One of 10 crystals that contain sulfur with a band gap of 2.638 eV, within a tolerance of 0.080 eV, is sought. The candidates are calculated in turn with GLLB-SC, using GPAW 26.7.0. Prior to these calculations, the structures had been relaxed with r2SCAN.

The mean atomic mass of each candidate is already known and is listed in the table below.

\begin{tabular}{lrr}
\hline
candidate & structure & mean atomic mass (u) \\
\hline
Mg3Zn2CdSe3S3 & P31m & 54.1 \\
Cd6TeSe4S & Cm & 95.8 \\
TaTlS3 & Pnma & 96.3 \\
Zn2SeS & R3m & 60.4 \\
Zn4TeSe2S & Cm & 72.4 \\
Cd2Bi2S4IBr & Cm & 97.8 \\
ZnPbSeS & Pmm2 & 95.9 \\
ZnCdHgS3 & C2 & 79.1 \\
Mg3ZnSe3S & Cm & 50.9 \\
Ca2ZrSnS6 & P2\_1/c & 48.2 \\
\hline
\end{tabular}

Earlier results for crystals that contain sulfur show that those with a higher mean atomic mass mostly have a smaller band gap. This is used to guide the choice of candidates.

For the first candidate, TaTlS3, the calculation gives 1.072 eV. This result is too low, so a crystal with a lower mean atomic mass is taken next: Zn2SeS, with a mean atomic mass of 60.4 u. It gives 2.623 eV. Since this value lies within the tolerance, the crystal is identified as the one that was sought, two runs having been made in all.